# Matching a target Debye temperature within crystals that contain zirconium

Which of 8 crystals that contain zirconium has a Debye temperature of 240 K, within 10 K? Debye temperature is calculated one candidate at a time with PET-MAD-S 1.6 in UPET.

The candidates, with mean atomic mass as already known:

| candidate | structure | mean atomic mass (u) |
|---|---|---|
| ZrNbCN | P3m1 | 52.5 |
| ZrTaCN | P4/mmm | 74.5 |
| Zr2CN | Pmmn | 52.1 |
| ZrHfCN | P4/mmm | 73.9 |
| Zr2Hf3N5 | C2/m | 78.8 |
| ZrTa3Si4 | Pm | 93.3 |
| Zr2HfTiN4 | C2/m | 58.1 |
| SrZrSb2 | R-3m | 105.6 |

The choice is guided by earlier results for crystals that contain zirconium: where the mean atomic mass is higher, the Debye temperature is mostly lower. Run 1 is ZrTaCN, with Debye temperature at 543 K. To bring the result down, SrZrSb2 was tried, having a higher mean atomic mass of 105.6 u. It gives 244 K. This crystal meets the target of 240 K within tolerance. Search ends.